The strain along [0001] under uniaxial stress required for a prescribed mean nearest-neighbour distance in Zn2TeS (R3m)

Using MACE 0.3.16 at the MACE-MPA-0 level, I search for the strain along [0001] under uniaxial stress that brings the mean nearest-neighbour distance of Zn2TeS (R3m) to 2.448 Å, with a tolerance of 0.001 Å. I could only run calculations at 0, +0.75, +1.5 and +2.25 %, so the answer is restricted to these settings.

The initial run at +2.25 % gives a value of 2.453 Å. At this point my result was too high. It is known that stretching a crystal usually moves its atoms apart, so the next setting I chose was +0.75 %, and it yielded 2.443 Å. Drawing a straight line through the two most recent results, I place the target at about +1.50 %. The calculation at +1.5 %, the closest setting available, yields 2.448 Å. This matches the target of 2.448 Å within the tolerance, so I stopped the search after three runs.